Screening of crystals of space group P4/mmm for a specified formation energy

Using PBE in CP2K, we calculated the formation energy for one candidate at a time in order to find which of 11 crystals of space group P4/mmm reaches −1.957 eV/atom within 0.090 eV/atom. The following table gives the known mean atomic mass of each candidate.

| candidate | mean atomic mass (u) |
|---|---|
| Al4CuPt | 61.1 |
| Mn2CoPd | 68.8 |
| Sc2SnPbO6 | 51.2 |
| BaYAu2O5 | 77.8 |
| SrTiAl2O6 | 28.5 |
| Ca2ZrSnO6 | 38.6 |
| Na6IClO2 | 33.2 |
| InRe6GeC2 | 132.9 |
| ZrSiO4 | 30.6 |
| TiNbPC | 45.9 |
| NaCu4Se3 | 64.3 |

Earlier data for crystals of space group P4/mmm suggest that the mean atomic mass and the formation energy vary together: where the mean atomic mass is higher, the formation energy is mostly higher as well. The choice of candidates followed this pattern.

The first candidate, Al4CuPt, gave a formation energy of −0.535 eV/atom. Since the value was too high, SrTiAl2O6 was calculated next, its mean atomic mass of 28.5 u being lower. The result was −2.606 eV/atom. Linear estimation from the two most recent results points to a mean atomic mass of about 38.7 u. Among the remaining crystals, Ca2ZrSnO6, with 38.6 u, is closest and gave −2.543 eV/atom. The result lies below the target. The next candidate, Sc2SnPbO6, has a higher mean atomic mass (51.2 u) and gave −1.932 eV/atom. As the value lies within the tolerance, this is the crystal sought, found after four runs.